**Which of the crystals of three elements has the wanted elastic constant C11?**

The question is which of 8 crystals of three elements has an elastic constant C11 of 52.1 GPa, within 10.0 GPa. It is answered by calculating the elastic constant C11 of the candidates one by one, with WC in Quantum ESPRESSO.

Before the search is started, the known values of formation energy for the candidates are listed, taken from earlier calculations.

| candidate | structure | formation energy (eV/atom) |
|---|---|---|
| SrTiO3 | cubic perovskite | −3.267 |
| Hg3PbTe4 | P-43m | −0.067 |
| TiGeO3 | cubic perovskite | −2.072 |
| NbFeSb | half-Heusler | −0.386 |
| VFeSb | half-Heusler | −0.238 |
| ZrFe2Sn | Heusler | −0.275 |
| TaFeSb | half-Heusler | −0.329 |
| NaLiCl2 | P4/mmm | −1.825 |

Among crystals of three elements, a higher formation energy has mostly been found together with a lower elastic constant C11 in earlier results. The search is guided by this rule. A value of 349.9 GPa is obtained for SrTiO3, the first candidate. This result is too high, so a crystal with a higher formation energy is chosen next: NbFeSb, whose formation energy is −0.386 eV/atom. It gives 338.5 GPa. The result lies above the target. For this reason Hg3PbTe4 is taken next, as its formation energy is higher (−0.067 eV/atom). A value of 43.3 GPa is obtained. Since the result is close enough to the target, 52.1 GPa, this crystal is taken as the answer.